### Searching crystals of two elements for a given heat capacity at 300 K

We want to find, among 8 crystals of two elements, a crystal with a heat capacity at 300 K of 24.5 J/(K·mol of atoms), allowing 0.2 J/(K·mol of atoms) either way. The heat capacity at 300 K is calculated one candidate after another with PET-OMAD-S in UPET 0.3.1. The table below gives the mean atomic mass of each candidate, which is known in advance.

```json
[
  {"candidate": "ZrOs", "structure": "CsCl type", "mean atomic mass (u)": 141},
  {"candidate": "NiB", "structure": "Pnma", "mean atomic mass (u)": 35},
  {"candidate": "CaSi2", "structure": "CdI2 type", "mean atomic mass (u)": 32},
  {"candidate": "VAs", "structure": "NiAs type", "mean atomic mass (u)": 63},
  {"candidate": "GeO2", "structure": "I4_1/amd", "mean atomic mass (u)": 35},
  {"candidate": "PtIr3", "structure": "Cu3Au type", "mean atomic mass (u)": 193},
  {"candidate": "CuBr", "structure": "wurtzite", "mean atomic mass (u)": 72},
  {"candidate": "Al2Cu", "structure": "antifluorite", "mean atomic mass (u)": 39}
]
```

Among crystals of two elements, earlier results show that a higher mean atomic mass mostly goes with a higher heat capacity at 300 K. This trend helps us decide which candidate to try next.

First we calculate NiB and obtain a heat capacity at 300 K of 18.8 J/(K·mol of atoms).

We are below the target and therefore move to a higher mean atomic mass. For ZrOs, at 141 u, we find 23.9 J/(K·mol of atoms).

Since the result is too low, we choose PtIr3, whose mean atomic mass of 193 u is higher. The calculation gives 24.4 J/(K·mol of atoms).

With this result the search ends, since the crystal matches the target of 24.5 J/(K·mol of atoms).